### Which biaxial strain in the (001) plane gives FeNi3 (Cu3Au type) the wanted density

We search for the biaxial strain in the (001) plane that brings the density of FeNi3 (Cu3Au type) to 8.91 g/cm³, allowing 0.01 g/cm³, using PBEsol in VASP. The setting can take the values -1.2, 0, +1.2 and +2.4 %, and runs at intermediate settings are not possible.

A first run at 0 % yields 9.09 g/cm³.

The current result is too high, and stretching a crystal usually lowers its density. The search accordingly continues with +1.2 % and obtains 8.99 g/cm³.

From the last two runs, a linear estimate gives +2.2 %. At +2.4 %, the closest available setting, the result is 8.91 g/cm³.

That meets the target of 8.91 g/cm³ within the tolerance. The search ends after three runs.